# Selecting from crystals of space group Pm on the basis of maximum atomic spin moment

To find which of 11 crystals of space group Pm reaches a maximum atomic spin moment of 1.67 μB within 0.08 μB, calculations with PBEsol in FLEUR MaX-R8.1 are made candidate by candidate.

The table below summarises the density of states near the Fermi level of the candidates, known from earlier calculations.

| candidate | DOS within 0.2 eV of the Fermi level (states/eV per atom) |
|---|---|
| Fe2CoNiB4 | 0.5 |
| Fe3Co4Pd | 0.9 |
| Fe3CoB4 | 0.7 |
| Fe4CoNi | 0.9 |
| FeCo3B4 | 0.6 |
| CoRh | 1.4 |
| CoPtRu2Si4 | 0.3 |
| Co2Cu3Ag | 0.8 |
| MnFe3NiPt | 1.3 |
| Fe3NiCuPt | 0.9 |
| MnFe3NiPd | 1.2 |

Since earlier results for crystals of space group Pm show a higher density of states near the Fermi level mostly going with a larger maximum atomic spin moment, the candidates are chosen accordingly. The first candidate is Fe4CoNi, and its maximum atomic spin moment comes out as 2.55 μB. Next, because the value is too high, comes FeCo3B4, whose density of states near the Fermi level of 0.6 states/eV per atom is lower. Its result is 0.82 μB. Linear estimation from the last two results suggests a density of states near the Fermi level of about 0.7 states/eV per atom. Nearest among those left is Fe3CoB4, with 0.7 states/eV per atom, which gives 1.18 μB. On a straight line through the two latest results, the target lies near a density of states near the Fermi level of 0.8 states/eV per atom. Among the remaining candidates, Co2Cu3Ag (0.8 states/eV per atom) is closest and yields 1.63 μB. Since this is within the tolerance of the target value, this crystal is the one that was looked for, found after four runs.